Which of the crystals of three elements has the wanted transverse speed of sound

To find which of 10 crystals of three elements comes within 0.10 km/s of a transverse speed of sound of 1.71 km/s, I ran PBE in VASP 6.6.1 for one candidate at a time. Previous calculations provide the mean nearest-neighbour distance for all candidates, as follows:

| candidate | structure | mean nearest-neighbour distance (Å) |
|---|---|---|
| MgHg2N2 | P-3m1 | 2.323 |
| CoNiB2 | Amm2 | 1.944 |
| Ca3PI3 | Pm-3m | 3.102 |
| CaCd2P2 | P-3m1 | 2.713 |
| In3AsP2 | P3m1 | 2.595 |
| Co2RhRu | P4/mmm | 2.576 |
| ScAuGe | half-Heusler | 2.721 |
| Zr3HfN4 | Pm-3m | 2.291 |
| Ga3AsP2 | P3m1 | 2.398 |
| In2CdSe4 | spinel | 2.723 |

The choice of candidates rests on earlier results for crystals of three elements: those with a larger mean nearest-neighbour distance mostly have a lower transverse speed of sound.

Ga3AsP2 comes first. The calculation gives 3.28 km/s.

Too high. I moved to a larger mean nearest-neighbour distance with In2CdSe4 (2.723 Å), which gives 1.70 km/s.

This crystal is the one being sought, so the search ends after two runs.